Aim: among 15 titanium vacancies, find one with a defect formation energy of 5.48 eV (tolerance 0.20 eV). Each candidate is calculated in turn with PBEsol, using VASP.

From previous calculations, the outward shift of the neighbours of each candidate is as follows.

| candidate | crystal structure | defect | mean outward shift of neighbours (Å) |
|---|---|---|---|
| ZrTi3C3N | R3m | Ti vacancy (site 3 of 3), cell of 31 atoms | 0.081 |
| TiMoN2 | Pmm2 | Ti vacancy, cell of 31 atoms | 0.102 |
| ZrHfTi2Si8 | Pm | Ti vacancy (site 2 of 2), cell of 23 atoms | -0.079 |
| Ti2AlN | P6_3/mmc | Ti vacancy, cell of 31 atoms | 0.066 |
| TiNbSi4 | Amm2 | Ti vacancy, cell of 29 atoms | -0.105 |
| HfTi2CN2 | P3m1 | Ti vacancy (next to 6 N), +2.4% biaxial strain in the (0001) plane, cell of 23 atoms | 0.103 |
| Ti2NbCo8W | Pmm2 | Ti vacancy (next to 12 Co, 2 Ti and 2 W), cell of 23 atoms | -0.039 |
| TiIrSi2 | P2_1/m | Ti vacancy, cell of 31 atoms | -0.131 |
| HfTi3C2N2 | Pmmm | Ti vacancy (next to 2 C and 4 N), cell of 31 atoms | 0.109 |
| Ti3CN2 | I4/mmm | Ti vacancy (next to 4 C and 2 N), cell of 29 atoms | 0.040 |
| BaSrTi2O6 | P4mm | Ti vacancy (site 1 of 2), cell of 29 atoms | 0.134 |
| NaTi2O4 | spinel | Ti vacancy, cell of 27 atoms | 0.257 |
| HfTiN2 | P4/mmm | Ti vacancy, cell of 31 atoms | 0.091 |
| HfTiSi3Ge | Cm | Ti vacancy (site 2 of 2), cell of 23 atoms | -0.076 |
| Zr3Hf2TiN6 | P3m1 | Ti vacancy, cell of 47 atoms | 0.097 |

In earlier results for titanium vacancies, a higher defect formation energy was mostly found together with a larger outward shift of the neighbours. This steers the choice. First candidate: the Ti vacancy in HfTi2CN2, defect formation energy 4.28 eV. Result below target. Next candidate the Ti vacancy in BaSrTi2O6, whose outward shift of the neighbours of 0.134 Å is larger. It gives 14.89 eV. The last two results, joined by a straight line, meet the target at an outward shift of the neighbours of about 0.107 Å. Of the remaining crystals, the Ti vacancy in HfTi3C2N2 (0.109 Å) is closest. It gives 5.43 eV. Match found: this is the crystal that was looked for. Search closed.